Search for a specified mean nearest-neighbour distance in crystals of three elements

Using r2SCAN in the unnamed plane-wave code, we calculate the mean nearest-neighbour distance of 10 crystals of three elements one by one until a value of 2.6668 Å, within 0.0400 Å, is found. The mean atomic mass of each candidate is already known and is listed below.

```
candidate  structure  mean atomic mass (u)
Ta6Si2Ge       P-62m                 134.9
Sr5TeSe4        I4/m                  88.2
InTlS2          I222                  95.8
HfTaC2         P-3m1                  95.9
MgIn2Sn         Cmmm                  93.2
Sc3NbN4        Pm-3m                  35.5
BaTaS3      P6_3/mmc                  82.9
Zr4Se3S5          P1                  63.5
CuSi2P3         Imm2                  35.4
Ti2TaSi2      P4/mbm                  66.6
```

For crystals of three elements, earlier results indicate that the mean nearest-neighbour distance is mostly larger where the mean atomic mass is higher. This trend guides the search.

We start with Sc3NbN4, which gives 2.2262 Å. To raise the result, we select BaTaS3, with a higher mean atomic mass of 82.9 u. Its value is 2.6785 Å. This crystal meets the target, and no further candidates are examined.